Adjusting share of Cl replaced by I to reach a specified mean nearest-neighbour distance in CsPbCl3 (cubic perovskite)

For CsPbCl3 (cubic perovskite), the share of Cl replaced by I is varied until the mean nearest-neighbour distance comes to 3.08 Å, within 0.01 Å. The calculations use PET-OMAD-S in UPET 0.3.1. Only the settings 0, 33.3, 66.7 and 100 % are available for runs.

Starting at 66.7 % gives 3.21 Å. This is above the target. One run does not show which way to go, so a second run is made at 0 %. It gives 3.04 Å. The target lies between the results at 0 % and 66.7 %, so the next run is at 33.3 %. It gives 3.11 Å. Result: no setting within tolerance. Best available is 33.3 % at 3.11 Å. The target of 3.08 Å falls between 0 % and 33.3 %, and a linear fit between them gives about 19 %.